Solution sheet: biaxial strain in the (001) plane and the volume per atom of SnSeS (P1)

At which biaxial strain in the (001) plane does the volume per atom of SnSeS (P1) reach 23.246 Å³, within 0.010 Å³? Calculations with LDA in CP2K answer this. We can run the calculation at -0.5, 0, +0.5 and +1 % only.

At 0 %, the first run gives 23.105 Å³. The current value is too low. Physics tells us that stretching a crystal usually gives it more volume. This points to +0.5 %, which gives 23.176 Å³.

A linear estimate from the last two runs gives about +0.99 %. The closest setting we can use is +1 %. The result is 23.249 Å³. The run at +1 % gives 23.249 Å³, which meets the target of 23.246 Å³.

All runs described above are listed here in order.

```
strain (%)  volume per atom (Å³)
0                         23.105
0.5                       23.176
1                         23.249
```